## Crystals of space group R-3m that contain oxygen screened for a target volume per atom

Which of 15 crystals of space group R-3m that contain oxygen has a volume per atom of 11.172 Å³, within 0.300 Å³? The volume per atom is calculated for one candidate at a time, with MACE-MPA-0+D3(BJ) in MACE 0.3.16.

The candidates and their known mean atomic mass are as follows.

```
candidate	mean atomic mass (u)
LiCoO2	24
CaHgO2	68
ScAgO2	46
Sr2CuBrO2	58
InAgO2	64
Cu3AgO2	55
Ba2ZnB2O6	42
GaCuO2	41
Ca3P2O8	24
CuRhO2	50
ScAl2CNO	23
Zn2Al3GaO8	29
Ba2MgB2O6	38
Pb4BiSb3O14	74
NaTlO2	65
```

The choice is guided by earlier results for crystals of space group R-3m that contain oxygen, which show that those with a higher mean atomic mass mostly have a larger volume per atom.

1. For Sr2CuBrO2, taken first, the result is 21.979 Å³.
2. The value is above the target, which points to a lower mean atomic mass. Accordingly, ScAl2CNO (mean atomic mass 23 u) is calculated and gives 11.022 Å³.

Since this is within the tolerance, this crystal is the one that was looked for.